# Which biaxial strain in the (0001) plane gives GaInSe2 (R3m) the maximum zone-centre phonon frequency without LO shift I want

This page records a search for the biaxial strain in the (0001) plane that brings the maximum zone-centre phonon frequency without LO shift of GaInSe2 (R3m) to 251.4 cm⁻¹ (tolerance 0.9 cm⁻¹), using PBE+D3(BJ) in SIESTA. The only settings available for runs are 0, +1, +2 and +3 %.

At 0 % the result is 269.5 cm⁻¹. The next run uses +2 % and gives 255.7 cm⁻¹. I chose it because the first run, made at the extreme setting, gave a result that was too high, so only settings on one side were left. The linear estimate from the last two points is about +2.6 %. I ran the closest available setting, +3 %, and got 250.9 cm⁻¹. The target of 251.4 cm⁻¹ is met within the tolerance, and the search stops.